To find which of 14 crystals of the CsCl type reaches a maximum zone-centre phonon frequency without LO shift of 190 cm⁻¹ within 4 cm⁻¹, the candidates are calculated one by one with SevenNet-l3i5 in SevenNet.

The following table gives the known mean atomic mass of every candidate.

| candidate | mean atomic mass (u) |
|---|---|
| MnPd | 80.68 |
| NbMo | 94.43 |
| GaNi | 64.21 |
| TaMo | 138.45 |
| WMo | 139.90 |
| NbCu | 78.23 |
| CuIr | 127.88 |
| SrLi | 47.28 |
| MnPt | 125.01 |
| MnNi | 56.82 |
| YMg | 56.61 |
| TiCu | 55.71 |
| AlCu | 45.26 |
| MnHg | 127.76 |

Earlier results for crystals of the CsCl type show that those with a higher mean atomic mass mostly have a lower maximum zone-centre phonon frequency without LO shift. This guides the choice among the candidates. The first candidate is MnHg, with a maximum zone-centre phonon frequency without LO shift of 80 cm⁻¹. Too low a result points to a lower mean atomic mass, and SrLi, at 47.28 u, is calculated next, yielding 210 cm⁻¹. Drawing a straight line through the last two results places the target near a mean atomic mass of 59.66 u. The closest remaining candidate is MnNi, with 56.82 u, which yields 223 cm⁻¹. Against the rule of thumb, MnNi lands further from the target, which shows that mean atomic mass alone does not decide the outcome. The search goes on. Next comes MnPd, chosen for its higher mean atomic mass of 80.68 u because the last result was too high, and it yields 132 cm⁻¹. From a straight line through the last two points, a mean atomic mass of about 65.47 u should meet the target. The nearest candidate left is GaNi, at 64.21 u, giving 189 cm⁻¹. With this result inside the tolerance, the search among crystals ends after five runs.